The question here is which thickness of a film with (010) faces brings the density of states near the Fermi level of Nb2WCN2 (Amm2) to 0.52 states/eV per atom, with a tolerance of 0.03 states/eV per atom. The runs were done with PBE in GPAW. The set of possible settings is limited to 4.4, 8.9, 13.3 and 17.7 Å.

We start at 17.7 Å and obtain 0.29 states/eV per atom. An extreme setting was used first, and the result was too low. The remaining candidates all lie on one side of it. Next is 8.9 Å, with a result of 0.51 states/eV per atom. This result is close enough to 0.52 states/eV per atom, so we stop here.